Sought is the biaxial strain in the (001) plane at which CsF (rock salt) has a band gap of 5.13 eV, within 0.01 eV. Calculations with PBEsol in Elk 10.4.9 are used. Prior to these calculations, the structures had been relaxed with r2SCAN. Runs are restricted to 0, +0.75, +1.5 and +2.25 %, and no other settings can be used.

A first run is made at 0 %, giving 5.29 eV. With the end of the range already tried and found too high, the remaining settings all lay on one side. Of these, +0.75 % was chosen next. It gave 5.23 eV. A straight line through the last two runs reaches the target at about +2.00 %. The nearest available setting is +2.25 %, which gives 5.11 eV. As the target is bracketed by +0.75 % and +2.25 %, the intermediate setting +1.5 % is taken. It gives 5.17 eV. The search ends without a match. The results for +1.5 % and +2.25 %, which are adjacent settings, bracket 5.13 eV, yet both fall outside the tolerance. +2.25 % comes closest, at 5.11 eV. Linear interpolation places the target at roughly +2.00 %.

The table below gives every run described above, in the sequence in which the runs were carried out.

```
strain (%)	band gap (eV)
0	5.29
0.75	5.23
2.25	5.11
1.5	5.17
```